Using PBEsol in VASP, the strain along [010] under uniaxial stress is varied until the volume per atom of ScNbFe2Mo2 (Imm2) lies within 0.01 Å³ of 14.81 Å³. Only the settings -1, -0.5, 0, +0.5 and +1 % were available for the runs.

The search begins at 0 %, with a result of 14.85 Å³. With the value too high, the choice of the next setting follows from the fact that stretching a crystal usually gives it more volume. It is -1 %, with a result of 14.78 Å³.

Drawing a straight line through the last two results puts the target at about -0.57 %. Of the available settings, -0.5 % is nearest, and it gives 14.81 Å³. This is within the tolerance, and the search ends after three runs.